The aim is to find, among 11 crystals of four elements, a crystal whose minimum direct gap is 0.8 eV to within 0.1 eV. Candidates are calculated one after another using HSEsol in VASP. The structures used here are those obtained from an earlier relaxation with r2SCAN. The table below gives the known mean atomic mass for every candidate.

```json
[
  {"candidate": "AlGa3SbAs3", "structure": "Pmm2", "mean atomic mass (u)": 72.8},
  {"candidate": "La2ScBiO6", "structure": "Fm-3m", "mean atomic mass (u)": 62.8},
  {"candidate": "Mg3Cd2Se2S3", "structure": "R3m", "mean atomic mass (u)": 55.2},
  {"candidate": "Sn4PbTe3S2", "structure": "I4mm", "mean atomic mass (u)": 112.9},
  {"candidate": "TaNbSb2O10", "structure": "Pm", "mean atomic mass (u)": 48.4},
  {"candidate": "MgSnPbS3", "structure": "P3m1", "mean atomic mass (u)": 74.4},
  {"candidate": "HfAl2PbO6", "structure": "P4/mmm", "mean atomic mass (u)": 53.6},
  {"candidate": "ZnCu2GeSe4", "structure": "I-42m", "mean atomic mass (u)": 72.6},
  {"candidate": "SrCaSn2Se6", "structure": "Imm2", "mean atomic mass (u)": 83.9},
  {"candidate": "AlGa3SbP3", "structure": "Pmm2", "mean atomic mass (u)": 56.4},
  {"candidate": "ScAl3Ga4N8", "structure": "Pm", "mean atomic mass (u)": 32.3}
]
```

Previous calculations on crystals of four elements show that a smaller minimum direct gap is mostly found together with a higher mean atomic mass. The next candidate is chosen with this in mind.

For the first candidate, AlGa3SbP3, the minimum direct gap comes out as 1.4 eV.

The last value being too high, ZnCu2GeSe4 follows, with a higher mean atomic mass of 72.6 u. It returns 0.8 eV.

This crystal therefore meets the requirement, and the search concludes after two runs.